# On the biaxial strain in the (001) plane required for a given minimum direct gap of Na3IO (Pm-3m)

To find the biaxial strain in the (001) plane at which Na3IO (Pm-3m) has a minimum direct gap of 3.122 eV (within 0.020 eV), I ran a series of G0W0@PBE calculations in ABINIT 10.8.3. These values refer to structures relaxed beforehand with PBE. Runs are possible at -2.4, -1.2, 0, +1.2 and +2.4 % and at no other settings.

At 0 %, the calculation gives 3.205 eV. That is too high, and a single run does not show which way to go, so the next run was at -1.2 %. It gave 3.284 eV. Linearly, the target would be reached at about +1.3 %. The nearest setting available is +1.2 %, and it yields 3.118 eV. With the result inside the tolerance, the search stops at this point.